The target is a mean nearest-neighbour distance of 2.3751 Å for NiPdSiGe (Pm). A deviation of up to 0.0020 Å is acceptable. We change the pressure and calculate with MACE-MPA-0 in MACE 0.3.16. Keep in mind that only a few settings are available. They are 0, 3, 6 and 9 GPa.

Let us start with 6 GPa. The result is 2.3651 Å.

The current value is too low. Here the physics helps, since pressure usually brings the atoms closer together. The next setting is therefore 3 GPa. It gives 2.3756 Å. We have hit the target within the tolerance. The search is over.